The aim was to find the pressure at which the volume per atom of TiSnPb2O6 (P4/mmm) reached 12.90 Å³ within 0.03 Å³. This was determined from PET-MAD-S 1.6 calculations in UPET. The grid of settings comprised 0, 3, 6 and 9 GPa only.

Starting at 3 GPa, we obtained 12.69 Å³.

The result was too low. It is known that pressure lowers the volume per atom. The search therefore moved to 0 GPa, and this run gave 12.90 Å³.

This agreed with the target of 12.90 Å³ within the tolerance, and no more runs were needed after two runs.